We want to find the pressure at which BeBr2 (fluorite) has a shortest interatomic distance of 2.51 Å, give or take 0.02 Å. The runs use PBE in the unnamed plane-wave code. For this question the available settings are -2, 0, 1.8, 4.2, 9, 18, 30, 45 and 60 GPa. Intermediate values cannot be run.

The first run, at 0 GPa, gives 2.81 Å.
The result so far is too high, and pressure usually brings the atoms closer together. On that basis the search continues with 9 GPa, which returns 2.68 Å.
Drawing a straight line through the last two results, we expect the target at about 20.8 GPa. The nearest setting we can use is 18 GPa, and it gives 2.60 Å.
The last two points, joined by a straight line, suggest about 28.1 GPa. We take the nearest available setting, 30 GPa, which gives 2.52 Å.
That is close enough to the target of 2.51 Å, and the search stops after four runs.